This search looks for the share of Si replaced by Ge at which Si (P6_3/mmc) has a lattice parameter a of 3.9981 Å, within 0.0100 Å. Each run uses PBE in the unnamed code. Runs are available only at 0, 25, 50, 75 and 100 %.

Starting at 0 %, the calculation gives 3.8519 Å.

The starting setting was the most extreme one available. Its value fell short of the target. Settings on the far side do not exist, so the search moved the other way. With 50 %, the value is 3.9433 Å.

A straight line through the last two results meets the target near 80 %. The run at 75 % gives 3.9991 Å.

This value lies close enough to the target of 3.9981 Å. The search is complete.